Calculations at the rSCAN level in GPAW 26.7.0 were used to locate the pressure at which Li2MoGeO6 (R-3) attains an effective hole mass of 1.94 mₑ, to within 0.01 mₑ. Structural relaxation preceded these calculations and was done with r2SCAN. Runs can be carried out only at 0, 2, 4, 6 and 8 GPa, with no intermediate settings.

A first calculation at 8 GPa gives a value of 1.83 mₑ.

With the first run placed at one end of the range of settings and its result too low, all remaining candidates lie on a single side. Among them, 6 GPa comes next, and it gives 1.87 mₑ.

According to a linear estimate from the last two runs, the target is reached at about 2.5 GPa. At 2 GPa, the closest available setting, we find 1.94 mₑ.

This agrees with the target of 1.94 mₑ within the tolerance, and the search therefore ends here.